**The pressure at which W (bcc) attains a specified lattice parameter a**

The lattice parameter a of W (bcc) is to be brought to 3.1470 Å, within 0.0010 Å, by adjusting the pressure. All runs use PBEsol in VASP 6.6.1. Only the settings 0, 2.5, 5 and 7.5 GPa are accessible to the calculations.

The run at 0 GPa returns 3.1552 Å. At this stage the result is too high. It is known that pressure usually shortens the lattice parameters. The search therefore moves to 5 GPa, where the value is 3.1397 Å. On a linear estimate from the last two runs, about 2.6 GPa is required. The run at 2.5 GPa, closest to this, gives 3.1473 Å. With this result inside the tolerance, the search stops.

All runs are summarised in the following table in chronological order.

```json
[
  {"pressure (GPa)": 0, "a (Å)": 3.1552},
  {"pressure (GPa)": 5, "a (Å)": 3.1397},
  {"pressure (GPa)": 2.5, "a (Å)": 3.1473}
]
```